At which pressure does the mean nearest-neighbour distance of Al2CoRu (P4/mmm) reach 2.4773 Å, within 0.0020 Å? Calculations with PBEsol in CP2K answer the question. Calculations are available only at 0, 3, 6 and 9 GPa.

The calculation at 0 GPa, the first in the series, gives 2.5134 Å. The value found up to this point is too high. Pressure usually brings the atoms closer together, so the search moves to 6 GPa, where the result is 2.4883 Å. Drawing a straight line through the last two results puts the target near 8.6 GPa. The run is made at 9 GPa, the nearest available setting, and gives 2.4769 Å. This meets the target of 2.4773 Å within the tolerance, which ends the search.